Screening films that contain antimony by ionisation energy

Target: an ionisation energy of 5.05 eV, give or take 0.02 eV. Candidates: 14 films that contain antimony. Method: PBEsol in GPAW with local orbitals, one crystal per run.

Here is the band gap of each candidate, known from earlier calculations:

\begin{tabular}{lrrr}
\hline
candidate & crystal structure & film & band gap (eV) \\
\hline
AlGa2SbAs2(010) & Imm2 & 4.1 Å & 1.130 \\
In2BSb3(100) & Imm2 & 8.4 Å & 0.250 \\
Ga2SbAs(11-20) & R3m & 4.2 Å & 1.293 \\
Ga3SbAs2(010) & Imm2 & 12.4 Å & 0.555 \\
AlGaSbAs(11-20) & P3m1 & 8.3 Å & 1.047 \\
InAlSb2(11-20) & P3m1 & 4.5 Å & 1.485 \\
Zn2Si2Sb2AsP(11-20) & – & 8 Å, P at the surface & 0.398 \\
Al3Sb2P(100) & Imm2 & 4.2 Å & 1.632 \\
NbCo2SbS2(100) & Pmn2\_1 & 3.6 Å & 0.202 \\
Al2B3SbN6(11-20) & – & 8 Å, Sb at the surface & 2.460 \\
Bi2Sb2Te5Se(010) & Cm & 8.6 Å & 0.363 \\
In2SbP(11-20) & R3m & 8.8 Å & 1.002 \\
AlInSbAs(11-20) & P3m1 & 13.0 Å & 0.809 \\
In3Sb2As(010) & Imm2 & 20.3 Å & 0.176 \\
\hline
\end{tabular}

Earlier results for films that contain antimony show that those with a larger band gap mostly have a higher ionisation energy. That guides the choice here.

1. The first run, for Ga2SbAs(11-20), gives 4.92 eV.
2. The result is below the target, so we move to a larger band gap. Al3Sb2P(100) has 1.632 eV and gives 5.27 eV.
3. Join the last two results with a straight line and the target falls at a band gap near 1.419 eV. We take InAlSb2(11-20), with 1.485 eV, and get 5.06 eV.

This is the crystal that was sought, with a value matching 5.05 eV.